## Biaxial strain in the (001) plane needed for a chosen density in Ta2O5 (C2/c)

We looked for the biaxial strain in the (001) plane at which the density of Ta2O5 (C2/c) comes to 8.90 g/cm³, allowing a tolerance of 0.01 g/cm³. Each run used PBEsol in the unnamed code. Bear in mind that we can only look at -1.5, -1, -0.5 and 0 %, since those are the settings for which runs can be done here.

The search begins at 0 %, which gives 8.76 g/cm³. The value so far is too low. Since stretching a crystal usually lowers its density, the next setting to try is -0.5 %, which gives 8.81 g/cm³.

A straight-line estimate through the last two runs lands at about -1.40 %. Since -1.5 % is the nearest available setting, that was run next, giving 8.92 g/cm³. The target lies between the results at -1.5 % and -0.5 %, so the next run is at -1 %, between the two. It gives 8.87 g/cm³. No setting reaches the target within the tolerance. The target of 8.90 g/cm³ lies between the results for -1.5 % and -1 %, which are neighbours, but neither is close enough. The nearer one is -1.5 %, with 8.92 g/cm³. A straight line between the two results would hit the target at about -1.30 %.